This search looks for the pressure that brings the lattice parameter a of Si2GeSnC2 (Imm2) to 3.1633 Å within 0.0030 Å. All runs use r2SCAN in VASP. For now, the runs are limited to the settings 0, 3, 6 and 9 GPa.

The search begins at 0 GPa, which gives 3.2075 Å.

At present the value is too high. Physics tells us that pressure usually shortens the lattice parameters, so 6 GPa comes next. Its result is 3.1633 Å.

That is close enough to 3.1633 Å, and the search stops after two runs.